I search 9 crystals that contain barium for a Young's modulus of 87.2 GPa, within 8.0 GPa. Each candidate gets its own PBEsol calculation in GPAW.

Here is the formation energy for each candidate, as known from earlier calculations.

| candidate | formation energy (eV/atom) |
|---|---|
| BaTiS3 (R3m) | −1.710 |
| BaLiBi (P-6m2) | −0.819 |
| BaZrO3 (cubic perovskite) | −3.382 |
| BaClF (P4/nmm) | −3.310 |
| Ba2TeS5 (Cmm2) | −1.136 |
| Ba3Ge2 (P4_32_12) | −0.567 |
| BaSrHfTiO6 (Pmmm) | −3.284 |
| K2BaS2 (P-3m1) | −1.457 |
| Ba2CaMoO6 (Fm-3m) | −2.755 |

The choice follows a trend from earlier results for crystals that contain barium: a higher formation energy mostly comes with a lower Young's modulus. First comes BaZrO3. Its Young's modulus is 249.0 GPa. The value is too high. Next is K2BaS2, with a higher formation energy of −1.457 eV/atom, and it gives 36.1 GPa. A linear estimate places the target at a formation energy near −1.919 eV/atom. Among the remaining crystals, BaTiS3 with −1.710 eV/atom is closest. It gives 90.0 GPa. It falls within the tolerance, so this crystal is the one, found after three runs.